# Choosing from point defects in crystals that contain nitrogen on the basis of maximum gap near the Fermi level

Candidates are drawn from 10 point defects in crystals that contain nitrogen, and for each in turn the maximum gap near the Fermi level is calculated with PBEsol in GPAW. The aim is a value of 4.5 eV, within 0.1 eV. Values of the distance to the site's neighbours from earlier calculations are given for each candidate in the table below.

```
candidate  crystal structure                      defect  mean distance to neighbours (Å)
Si3N4                   P31c   B-doped, cell of 28 atoms                           1.5986
Na3NO3                  I4cm                     8.33% F                           2.2234
CuCSN                 P6_3mc  Se-doped, cell of 32 atoms                           1.7089
SiGeN2O                   Cm                       25% S                           2.2940
Sc3InN4                 Pmmm  Al-doped, cell of 32 atoms                           2.1561
SiGe5N8                F-43m   S-doped, cell of 28 atoms                           2.2995
HfSi4GeN8              F-43m                     12.5% O                           2.0266
YScAl4N6                  Cm  Ge-doped, cell of 36 atoms                           2.3938
Ge3Sn3N8                R-3m  Al-doped, cell of 28 atoms                           2.0422
Al3NO3                  R-3m   C-doped, cell of 28 atoms                           1.9674
```

The choice is guided by earlier results for point defects in crystals that contain nitrogen, in which a larger distance to the site's neighbours is mostly accompanied by a smaller maximum gap near the Fermi level.

For Ge-doped YScAl4N6, the first candidate, the maximum gap near the Fermi level comes out at 1.1 eV.

The result falls short of the target. The next candidate is therefore Se-doped CuCSN, whose distance to the site's neighbours is smaller at 1.7089 Å, and it yields 1.1 eV.

With the result below the target, B-doped Si3N4 follows, having a distance to the site's neighbours of 1.5986 Å, which is smaller. Its result is 4.5 eV.

With the target of 4.5 eV met within the tolerance, the search ends here, after three runs, with this crystal.